Here we search 9 films with (11-20) faces for an electron affinity of 3.186 eV, to within 0.060 eV. Each candidate is calculated in turn with LDA, using VASP. Structure relaxation was done separately, with PBE, ahead of the calculations reported here.

For every candidate, earlier calculations provide the band gap, listed below.

| candidate | crystal structure | film | band gap (eV) |
|---|---|---|---|
| Ge3Sn(11-20) | R3m | 8.5 Å, H-capped | 0.6 |
| BeSe(11-20) | wurtzite | 14.6 Å | 3.0 |
| AlN(11-20) | wurtzite | 4.7 Å | 2.0 |
| CaMg2Bi2(11-20) | – | 10 Å, Bi at the surface | 0.6 |
| ScAlN2(11-20) | P3m1 | 10.0 Å | 2.2 |
| ZnSiN2(11-20) | P3m1 | 4.6 Å | 1.1 |
| ScTlS2(11-20) | P6_3/mmc | 9.5 Å | 1.3 |
| LiGaSe2(11-20) | R3m | 6.1 Å | 1.3 |
| GaAlN2(11-20) | P3m1 | 6.3 Å | 2.1 |

The choice is guided by a trend seen earlier for films with (11-20) faces: those with a larger band gap tend to have a smaller electron affinity.

We start with ZnSiN2(11-20). Its electron affinity comes out at 4.818 eV.

Above target. Next is BeSe(11-20), chosen for its larger band gap (3.0 eV), and it gives 3.175 eV.

That matches 3.186 eV closely enough, so this crystal is the one.